Calculations with PBEsol in SIESTA were used to find which of 11 crystals that contain bismuth has a degree of spin polarisation near the Fermi level of 61 %, within 4 %. We calculated one candidate at a time.

For each candidate, the volume per atom has been calculated previously. The values are collected below.

```json
[
  {"candidate": "LaRu2BiO6 (R32)", "volume per atom (Å³)": 12.14},
  {"candidate": "Fe2RuBiO6 (R3)", "volume per atom (Å³)": 11.37},
  {"candidate": "BaCo2Bi2O (P4/mmm)", "volume per atom (Å³)": 21.48},
  {"candidate": "LaV2BiO6 (R32)", "volume per atom (Å³)": 11.73},
  {"candidate": "BiFeO3 (R3c)", "volume per atom (Å³)": 12.15},
  {"candidate": "CaMn2CdBi4 (Pmm2)", "volume per atom (Å³)": 25.50},
  {"candidate": "FeRuBi2O6 (C2/m)", "volume per atom (Å³)": 12.12},
  {"candidate": "Al2RuBiO6 (R3)", "volume per atom (Å³)": 10.52},
  {"candidate": "SrCaMn2Bi4 (P4mm)", "volume per atom (Å³)": 27.29},
  {"candidate": "LaFe2BiO6 (R32)", "volume per atom (Å³)": 11.32},
  {"candidate": "MnRhBiAs (P3m1)", "volume per atom (Å³)": 19.18}
]
```

The search is guided by a trend seen in earlier results for crystals that contain bismuth. In these, a larger volume per atom is mostly accompanied by a lower degree of spin polarisation near the Fermi level.

We started with SrCaMn2Bi4, which gave 20 %. With the result below the target, we turned to MnRhBiAs, whose volume per atom of 19.18 Å³ is smaller. It yielded 1 %. With MnRhBiAs, the result moved away from the target. This shows that the volume per atom is not the whole story. To raise the result, the next candidate needed a smaller volume per atom. LaFe2BiO6, with 11.32 Å³, gave 62 %. It is therefore the crystal that was looked for. The search required three runs.